## Finding the strain along [111] under uniaxial stress that gives ScSe (rock salt) a target Fermi velocity

At what strain along [111] under uniaxial stress does ScSe (rock salt) reach a Fermi velocity of 6.73 ×10⁵ m/s, to within 0.01 ×10⁵ m/s? To find out, we run PBEsol calculations in ABINIT at several settings. Calculations are possible at 0, +0.8, +1.6 and +2.4 %, and at no other settings.

Running at +1.6 % first, we obtain 6.63 ×10⁵ m/s. That is too low, and one run does not tell us which way to go, so we try 0 % next. It gives 6.74 ×10⁵ m/s. Since the value is within the tolerance, the workflow stops at this point. Interpolated between runs, the setting for exactly 6.73 ×10⁵ m/s comes to about +0.145 %.